The question is which of 11 films that contain aluminium comes within 0.07 eV of an electron affinity of 3.45 eV. Calculations with PBEsol in VASP 6.6.1 check one candidate at a time. Earlier calculations give the band gap of each candidate:

```
candidate         crystal structure                     film  band gap (eV)
LiAlH4(110)                   P-43m                   14.2 Å          3.257
Al2InAsN2(11-20)               P3m1                    3.5 Å          1.780
AlAs(110)               zinc blende                    4.0 Å          1.854
BaAlAgH6(110)                 F-43m                    8.1 Å          1.001
Ga3AlN4(010)                     Cm                    4.7 Å          1.463
LiAlS2(11-20)                  P3m1                    7.5 Å          2.694
Al2Ga3As2P3(100)               Imm2                    5.9 Å          0.223
AlB2N3(100)                   I-4m2                    5.4 Å          1.906
Y2ScAlN4(11-20)                 R3m                    8.1 Å          0.517
Al4Ga3In2N9(010)                  –  14 Å, In at the surface          0.303
YAlO3(11-20)                      –    8 Å, O at the surface          3.987
```

Earlier results for films that contain aluminium show a trend: as the band gap grows, the electron affinity mostly falls. This trend steers the choice of the next candidate.

1. We start with Ga3AlN4(010). Its electron affinity comes out as 4.12 eV.
2. The result exceeds the target. We move to a larger band gap and pick LiAlH4(110) (3.257 eV), which gives 3.48 eV.

This crystal meets the target of 3.45 eV. The search ends after two runs.